Problem: find the biaxial strain in the (0001) plane for which the density of La2ZnP2Te (P-6m2) equals 4.26 g/cm³ within a tolerance of 0.01 g/cm³. Calculations use PBE in CP2K. Consider only -0.75, 0, +0.75 and +1.5 %, since runs at any other setting are not possible here.

At -0.75 %, the calculation yields 4.38 g/cm³.

With the value too high, the next setting is chosen on the side indicated by the fact that stretching a crystal usually lowers its density. This is 0 %, and the result is 4.34 g/cm³.

A linear estimate based on the last two runs gives about +1.50 %. At +1.5 %, the nearest available setting, the result is 4.26 g/cm³.

This meets the target of 4.26 g/cm³ within the tolerance. The search ends after three runs.

All runs are tabulated below in the order performed.

| strain (%) | density (g/cm³) |
|---|---|
| -0.75 | 4.38 |
| 0 | 4.34 |
| 1.5 | 4.26 |